The task is to find the biaxial strain in the (001) plane at which the volume per atom of La2YAl3O9 (P4/mmm) reaches 10.73 Å³, within 0.01 Å³. We answer this with MACE-MPA-0 calculations in MACE 0.3.16. Runs are limited to -0.75, 0, +0.75 and +1.5 %, and no other setting can be chosen.

The first run, at 0 %, gives 10.83 Å³.

The next run uses −0.75 %. It was chosen because the value so far is too high and because stretching a crystal usually gives it more volume. The result is 10.73 Å³. Since this is close enough to 10.73 Å³, within the tolerance, no further runs are needed. The search took two runs in total.